We look for a minimum direct gap of 0.522 eV, within 0.050 eV, among 10 crystals that contain aluminium. Each candidate is calculated in turn with PBE+D2 in Quantum ESPRESSO. All structures used here come from an earlier relaxation with PBE.

We already have the mean atomic mass for all candidates, as listed here.

```
candidate             mean atomic mass (u)
Al4Sb3As (P3m1)                      68.52
AlGaIn2P4 (R3m)                      56.28
YSc2AlN4 (R3m)                       32.73
Al2Ga3Sb2As3 (I-4m2)                 73.14
YAl2N3 (P-3m1)                       30.82
AlGaCu2O4 (P2/m)                     35.97
AlInAsP (P3m1)                       61.92
AlIn2BN4 (Cm)                        40.43
AlGaIn2S6 (R3)                       51.87
ScAlMgO4 (R3m)                       22.89
```

Among crystals that contain aluminium, a higher mean atomic mass has mostly gone with a smaller minimum direct gap in earlier results. The search uses this to pick candidates.

The first candidate is ScAlMgO4, with a minimum direct gap of 4.288 eV.

Too high, so a higher mean atomic mass is wanted next. Al4Sb3As, with 68.52 u, gives 0.237 eV.

The linear estimate from the last two results is a mean atomic mass of about 65.31 u. The closest remaining candidate is AlInAsP (61.92 u). It gives 0.613 eV.

No crystal was found. Over three runs, the results narrowed the expected mean atomic mass to the range from 61.92 u to 68.52 u, and the rule used for the search points to the same range. None of the remaining candidates has a mean atomic mass there. AlInAsP came closest, with 0.613 eV.